For BaSrHfTiO6 (I-4), we need the biaxial strain in the (110) plane at which its band gap comes to 3.058 eV within 0.003 eV. We find it with SCAN runs in VASP. Before these calculations, the crystal structures were relaxed with PBEsol. We can run at -2, -1, 0, +1 and +2 % only.

We start at 0 % and obtain 3.051 eV.

That is too low, and one run does not show which way to go, so a second run follows at +1 %. It gives 2.963 eV.

Turning back to the other side, a run at -1 % returns 3.058 eV.

Since this falls within the tolerance, no further run is needed.